The question is which of 11 crystals of space group C2/c that contain oxygen has a band gap of 1.05 eV, within 0.10 eV. We calculate the band gap for one candidate at a time, with PBEsol in GPAW.

Before the search, the mean atomic mass of each candidate is available. The values are these:

```
candidate  mean atomic mass (u)
KNaTiO3                      26
TiO2                         27
Sr2ScBiO6                    53
LaBiO4                       69
ZnCdSi2O6                    33
Al2Ge2O7                     28
Cu2PtO2                      71
SnSiO4                       35
Al2Si2O7                     20
Sr2ScNbO6                    41
CeHfO4                       64
```

For crystals of space group C2/c that contain oxygen, earlier results indicate that the band gap is mostly smaller when the mean atomic mass is higher. The next candidate is chosen with this in mind.

For Sr2ScBiO6, the first candidate, the band gap is 2.00 eV. Too high. The next candidate should have a higher mean atomic mass, so we take CeHfO4, whose mean atomic mass is 64 u. Result: 1.94 eV. That is too high, so a crystal with a higher mean atomic mass is next: Cu2PtO2, with a mean atomic mass of 71 u. It gives 0.00 eV. The last two results, on a straight line, point to a mean atomic mass of roughly 67 u. Among those left, LaBiO4 is closest (69 u). Result: 1.01 eV. This crystal is therefore the one we were looking for, and the search ends after four runs.